**Finding the pressure at which Li2AuGe (F-43m) reaches a wanted volume per atom**

For Li2AuGe (F-43m), we ask which pressure gives a volume per atom of 13.7 Å³, with a tolerance of 0.1 Å³, and answer it with PBEsol runs in VASP. Runs can be performed at 0, 1.5, 3 and 4.5 GPa, but not at any intermediate setting.

Starting at 1.5 GPa, we obtain 14.2 Å³.

Because pressure lowers the volume per atom, a value that is too high points toward 4.5 GPa. That run gives 13.7 Å³. This matches the target of 13.7 Å³ within the tolerance, so the search ends.